Setting the density of VMoN2 (P-6m2) by adjusting the biaxial strain in the (0001) plane

The aim is to find the biaxial strain in the (0001) plane giving VMoN2 (P-6m2) a density of 8.02 g/cm³, accurate to 0.01 g/cm³. Each run is a PBEsol calculation in SIESTA. Any answer must be taken from the settings that can actually be run, which are -1.5, -1, -0.5 and 0 %.

The first run, at 0 %, gives 7.90 g/cm³. As stretching a crystal usually lowers its density, and the result so far is too low, -0.5 % is tried next. It yields 7.96 g/cm³. A linear estimate from the last two runs gives about -1.00 %. The nearest setting we can use is -1 %, and it yields 8.02 g/cm³. That is close enough to the target of 8.02 g/cm³, and the search stops after three runs.